The search covers 11 crystals of three elements, with a target formation energy of −2.1528 eV/atom and a tolerance of 0.0900 eV/atom. The formation energy of one candidate at a time is calculated with RPBE in SIESTA 5.4.2. For every candidate, the mean atomic mass is known in advance, as listed here.

\begin{tabular}{lrr}
\hline
candidate & structure & mean atomic mass (u) \\
\hline
SrAl2Ga2 & P-3m1 & 56 \\
SrLa2In & Heusler & 120 \\
AlInO3 & R32 & 38 \\
Hf6BiSb & P-6m2 & 175 \\
Re2WMo5 & P-4m2 & 130 \\
Zr2CuPt & P4/mmm & 110 \\
Lu2Mg9Sc & P-3m1 & 51 \\
NiAs2Se6 & P-31m & 76 \\
NiReSb & half-Heusler & 122 \\
HfNbN2 & P4/mmm & 75 \\
ScAlO3 & C2/m & 24 \\
\hline
\end{tabular}

Among crystals of three elements, those with a higher mean atomic mass have mostly had a higher formation energy in earlier results, and the search uses this as a guide.

The first candidate is Lu2Mg9Sc, with a calculated formation energy of −0.0227 eV/atom. Since the value exceeds the target, a crystal with a lower mean atomic mass is chosen next. This is ScAlO3, at 24 u, which gives −3.1079 eV/atom. A linear estimate based on the last two results points to a mean atomic mass of about 32 u, and AlInO3, the nearest remaining candidate at 38 u, yields −2.0987 eV/atom. This lies inside the tolerance, which identifies this crystal as the one sought.